Pressure as a means of adjusting the minimum direct gap of GeO2 (rutile)

The question was at which pressure the minimum direct gap of GeO2 (rutile) comes to 4.3 eV, within 0.1 eV. We answered it with G0W0@PBE calculations in VASP. Structural relaxation was carried out earlier with a separate method, LDA. Runs can be performed at 0, 4, 8, 12 and 16 GPa, and at no other setting.

The first run, at 12 GPa, gave 4.8 eV. The result exceeded the target. A second run at 4 GPa was needed to see which way to move, and it gave 4.3 eV. This lies within the tolerance of the target value. No further runs are needed.